A set Debye temperature sought among crystals of space group I-42m

Goal: among 14 crystals of space group I-42m, a crystal with a Debye temperature of 308.68 K (within 8.00 K). Each candidate was run singly with PBEsol in the unnamed code.

The mean atomic mass of each candidate was already known:

```
candidate	mean atomic mass (u)
Mg2AlCuSe4	56.9
Mg2AlAgS4	39.0
AlCd2AuSe4	95.6
Li2HgSiTe4	94.1
HfCo4Ge6	77.3
Mg2AlAgTe4	86.7
MgAg2SiSe4	73.0
Be2AlCuS4	29.6
AlAgHg2S4	83.0
Zn2AlAgO4	41.2
AlCd2AgSe4	84.4
CaRu4Sn6	105.1
HfZnCu2S4	62.4
Ag2HgSiTe4	119.4
```

For crystals of space group I-42m, earlier results showed mean atomic mass and Debye temperature moving in opposite directions: where the mean atomic mass was higher, the Debye temperature was mostly lower. The candidates were chosen accordingly. Started with HfZnCu2S4, which gave 225.13 K. To bring the value up toward the target, a lower mean atomic mass was tried: Mg2AlAgS4, at 39.0 u, which gave 306.92 K. That matched the target of 308.68 K within the tolerance, and the search among crystals stopped here.